The aim here is to find the pressure at which WMoTe4 (P-6m2) has a mean nearest-neighbour distance of 2.724 Å to within 0.001 Å. We address this with rev-vdW-DF2 in VASP. Runs are available at 0, 1, 2, 3 and 4 GPa and at no other settings.

The first run, at 0 GPa, gives 2.734 Å.

The value so far is too high. Since pressure usually brings the atoms closer together, the next run moved to 2 GPa, which gave 2.723 Å. The result falls within the tolerance, so this setting is the one we keep.